Target: a band gap of 4.4 eV, within 0.2 eV. Candidates: 11 crystals of space group Cm. Each is calculated in turn with optB88-vdW, using VASP 6.6.1. Relaxation of the structures was done first, with r2SCAN.

Each candidate's mean atomic mass, known in advance, is given below.

| candidate | mean atomic mass (u) |
|---|---|
| La2SiGeO7 | 44.59 |
| Sc2SiGeO7 | 27.51 |
| Al2GaIn2Sb5 | 96.21 |
| ScAl2InO6 | 30.97 |
| MgZnCd2Te4 | 103.11 |
| MgZnCd2Se4 | 78.80 |
| ScGaO3 | 32.54 |
| In6Sb3As2P | 102.92 |
| Cu3Ag6Pd3Sn4 | 102.00 |
| MgZnCd2S4 | 55.34 |
| YScO3 | 36.37 |

Earlier results for crystals of space group Cm show that those with a higher mean atomic mass mostly have a smaller band gap. This guides the choice.

1. Al2GaIn2Sb5 is calculated first and gives 0.2 eV.
2. Since the value is too low, the next candidate has a lower mean atomic mass: Sc2SiGeO7, with 27.51 u. Result: 4.4 eV.

This crystal meets the target 4.4 eV, and the search ends.